Crystals of space group P-6m2 screened by static permittivity

This search looked for a crystal among 12 crystals of space group P-6m2 whose static permittivity came to 27 within 1, calculating each candidate in turn with PBEsol in VASP.

Earlier calculations had already given the band gap of every candidate. These values were as follows.

| candidate | band gap (eV) |
|---|---|
| La2LuScO6 | 3.139 |
| KCaCO3F | 4.385 |
| ZrSiO4 | 4.980 |
| Sc3AlN4 | 0.885 |
| Al2CuAgO4 | 1.217 |
| KSrCO3F | 4.158 |
| ScGaIn2O6 | 1.832 |
| Mg3SeS2 | 1.939 |
| CaPbO2 | 1.428 |
| GaInBi2O6 | 1.276 |
| Mg2BrCl3 | 2.857 |
| Na3BrCl2 | 3.846 |

Earlier results for crystals of space group P-6m2 had shown that those with a larger band gap mostly had a lower static permittivity. This guided the choice of candidates.

1. Mg3SeS2 was calculated first and gave 17.
2. A result that low called for a smaller band gap. The next candidate, Sc3AlN4, with a band gap of 0.885 eV, gave 27.

This crystal was the one sought, and no further candidates were examined.